Setting the longitudinal speed of sound of ZnTe (zinc blende) by variation of biaxial strain in the (001) plane

Target: longitudinal speed of sound of ZnTe (zinc blende) equal to 3.80 km/s, within 0.01 km/s. The biaxial strain in the (001) plane needed is found from PBEsol calculations in Quantum ESPRESSO 7.5. No settings other than -0.8, 0, +0.8 and +1.6 % can be run.

Run 1, at 0 %: 3.83 km/s.
This is too high. The direction is not known from one run, so a second run is made at +0.8 %. It gives 3.80 km/s.
This is within the tolerance, and the search ends.